Using PET-MAD-S 1.6 in UPET 0.3.1, we search for the pressure at which the lattice parameter a of Ni2HN (P-4m2) equals 2.638 Å, give or take 0.004 Å. Calculations are available only at 0, 4, 8 and 16 GPa, so the answer has to be one of these settings.

We begin at 16 GPa and obtain 2.600 Å.

Because pressure usually shortens the lattice parameters and the current value is too low, the search moves to 4 GPa. The result there is 2.657 Å.

From a straight line through the two latest points, the target should lie at roughly 8.0 GPa. A run at 8 GPa, the nearest setting to this, yields 2.637 Å.

The result is therefore acceptable and no further runs are needed.

The following table summarises each run in turn, from first to last.

<table>
<tr><th>pressure (GPa)</th><th>a (Å)</th></tr>
<tr><td>16</td><td>2.600</td></tr>
<tr><td>4</td><td>2.657</td></tr>
<tr><td>8</td><td>2.637</td></tr>
</table>